The aim is to identify the share of Ti replaced by Hf for which TiO2 (I4_1/amd) exhibits a volume per atom of 12.170 Å³ within 0.100 Å³. The calculations employ PBEsol as implemented in Quantum ESPRESSO 7.5. The set of settings at which runs were possible comprises 0, 25, 50, 75 and 100 % and no others.

The first run, at 50 %, gives 12.519 Å³. Because the value is too high and one run alone does not reveal which way to proceed, a second calculation at 75 % is carried out. It returns 13.130 Å³. A straight line through the last two runs reaches the target at approximately 36 %. The nearest available setting, 25 %, gives 11.903 Å³. No available setting meets the target of 12.170 Å³ within the tolerance. The adjacent settings 25 % and 50 % bracket it, and the nearer result is that of 25 %, namely 11.903 Å³. A straight line between the two results would reach the target near 36 %.